**Finding the biaxial strain in the (001) plane at which GaInP2 (P-4m2) reaches a given volume per atom**

I looked for the biaxial strain in the (001) plane at which the volume per atom of GaInP2 (P-4m2) comes to 22.888 Å³, within 0.020 Å³, using CHGNet 0.3.0 in the chgnet package. Runs are possible only at -2.4, -1.2, 0, +1.2 and +2.4 %.

Run one, at 0 %: 23.031 Å³. The value so far is too high. Since stretching a crystal usually gives it more volume, the next run was -2.4 %, which gave 22.759 Å³. The last two runs give a linear estimate of about -1.3 %. The next run is at -1.2 %, the nearest setting, and gives 22.894 Å³. That is close enough to 22.888 Å³, so no further runs are needed.